# Finding the share of Br replaced by Cl at which CsBr (CsCl type) reaches a target band gap

The target for CsBr (CsCl type) is a band gap of 4.933 eV, within 0.040 eV. The setting to find is the share of Br replaced by Cl, and PBEsol calculations in VASP are used for it. Only a fixed set of settings can be run here: 0, 25, 50, 75 and 100 %.

We start at 0 % and get 4.425 eV. We started at the end of the range, and the result came out too low. That leaves settings on one side only. Next is 50 %, which gives 4.665 eV.

That step went the right way but not far enough, so the next run is further on, at 75 %. It gives 4.921 eV. Close enough to the target of 4.933 eV. The search ends after three runs.